## Effect of biaxial strain in the (001) plane on the density of AlGa2BN4 (Pm)

The search determines the biaxial strain in the (001) plane at which the density of AlGa2BN4 (Pm) reaches 4.99 g/cm³ to within 0.01 g/cm³, using SevenNet-0 calculations in SevenNet 0.13.0. Results are available solely for -3, -2, -1 and 0 %.

The first run, at 0 %, gives 4.92 g/cm³.

With the current value too low, the search moves to -1 %, because stretching a crystal usually lowers its density. This setting gives 4.99 g/cm³. As this lies within the tolerance, no further runs are needed. The search took two runs.